Among 10 point defects in crystals that contain magnesium, a crystal with a change in volume per atom of 4.05 % (tolerance 0.30 %) is sought. Candidates are calculated one after the other with PBE+D3 using SIESTA. Values of the distance to the site's neighbours are available for all candidates from earlier calculations. They are set out in the following table.

```
candidate   crystal structure                                           defect  mean distance to neighbours (Å)
MgCdI2Br2                Pmm2                                         12.5% Te                             2.79
MgZn3O4                 I-42m                       Al-doped, cell of 32 atoms                             1.83
MgZn4O5                 I-4m2                                           10% Cl                             2.42
MgSiN2                   R-3m                       Au-doped, cell of 28 atoms                             2.28
MgZn5O6                  P3m1                                          5.56% N                             2.02
Mg2Hg2SeS3               P3m1                                         12.5% Al                             2.32
Mg6ZnSnO8                C2/m                                         8.33% Al                             1.95
MgZn2CdO4                 R3m                                            25% P                             2.53
MgZnO2                     Cm  25% La, −2% biaxial strain in the (10-10) plane                             2.29
Mg2Zn3O5                  R3m                                          6.67% N                             1.97
```

For point defects in crystals that contain magnesium, a larger change in volume per atom has mostly been found together with a larger distance to the site's neighbours in earlier results, and candidates are chosen on this basis.

Starting with Mg6ZnSnO8 with 8.33% Al, the result is 0.66 %.

Too low a value calls for a larger distance to the site's neighbours, and Au-doped MgSiN2, with 2.28 Å, is calculated next, yielding 4.20 %.

The crystal looked for is thus identified, its result matching the target of 4.05 %.